Search over share of As replaced by N for a specified transverse speed of sound of BAs (zinc blende)

This memo sets out a search for the share of As replaced by N giving BAs (zinc blende) a transverse speed of sound of 10.375 km/s within 0.300 km/s, using PBEsol calculations in VASP 6.6.1. Runs are limited to 0, 25, 50, 75 and 100 %, and no intermediate settings are available.

We began at 0 %, which gives 4.947 km/s. The first result, taken at the end of the range, falls short of the target. That leaves settings on one side only, and 25 % is tried next, giving 5.376 km/s. The step helped but did not go far enough. The next run, at 50 %, gives 6.001 km/s.

Moving the right way, but not far enough: the search continued to 75 %, giving 7.395 km/s. Still short of the target, though moving towards it. At 100 %, further on, the result is 10.520 km/s. The value falls within tolerance, which concludes the search after five runs.